We determine the share of Co replaced by Ni at which the lattice parameter c of Ta2Co (I4/mcm) reaches 4.917 Å within 0.006 Å, using PBE calculations in VASP 6.6.1. Within this study, simulations are restricted to 0, 25, 50, 75 and 100 %.

Starting from 25 %, the result is 4.947 Å. The value exceeds the target. Since a single run gives no direction, we try 50 % next, obtaining 4.921 Å. This lies within the tolerance of the target, so the search ends after two runs.